Target: a minimum direct gap of 1.148 eV, within 0.100 eV, among 12 crystals that contain indium. Candidates are run one by one with LDA in SIESTA 5.4.2. All crystal structures had first been relaxed with r2SCAN.

Known mean atomic masses of the candidates:

```
candidate	mean atomic mass (u)
AlIn3AsP3 (Cm)	67.41
GaInTeS2 (Imm2)	75.25
YIn2N3 (C2/c)	60.09
Sc2Al2In3N7 (R3m)	41.88
AlGaIn2P4 (P-4m2)	56.28
AlInP2 (R3m)	50.94
Rb2KInF6 (Fm-3m)	43.88
GaIn4P5 (Imm2)	68.39
Sr2TaInO6 (I4/m)	56.70
AlGaInN3 (Imm2)	42.26
In2CoAg3O6 (C2/m)	59.01
Al2In6AsP7 (P3m1)	64.66
```

Guide for crystals that contain indium, from earlier results: a higher mean atomic mass mostly comes with a smaller minimum direct gap.

For AlIn3AsP3, the first candidate, the result is 0.830 eV.

Too low. Next comes YIn2N3, with a lower mean atomic mass of 60.09 u, giving 1.007 eV.

The last two results, on a straight line, call for a mean atomic mass near 54.26 u. AlGaIn2P4 comes closest with 56.28 u and gives 1.229 eV.

That matches the target of 1.148 eV, so this is the crystal sought. The search ends after three runs.